**Adjusting thickness of a film with (100) faces in ZrHfCN (Pmn2_1) until the mean nearest-neighbour distance matches the target**

Using PBE in the unnamed plane-wave code, I vary the thickness of a film with (100) faces until the mean nearest-neighbour distance of ZrHfCN (Pmn2_1) is 2.1404 Å to within 0.0040 Å. The settings open to me are 4.8, 6.4, 8.1 and 9.7 Å, and nothing else.

At 9.7 Å the result is 2.1865 Å. My starting point was already at the end of the range, and the result there was too high. That leaves only one direction to go, so the next run was 6.4 Å, which gave 2.1392 Å. This is within tolerance, so the search ends after two runs.